The question is at which biaxial strain in the (100) plane the volume per atom of AlGaIn2O6 (Cm) reaches 11.626 Å³, within 0.020 Å³. I answered it with r2SCAN calculations in VASP. Only the following settings are available for the runs: -3.6, -2.4, -1.2 and 0 %.

At -1.2 % the result is 11.495 Å³.

The value so far is too low. Since stretching a crystal usually gives it more volume, the next setting to try is 0 %, and that gives 11.624 Å³.

That is within the tolerance, so the search stops here.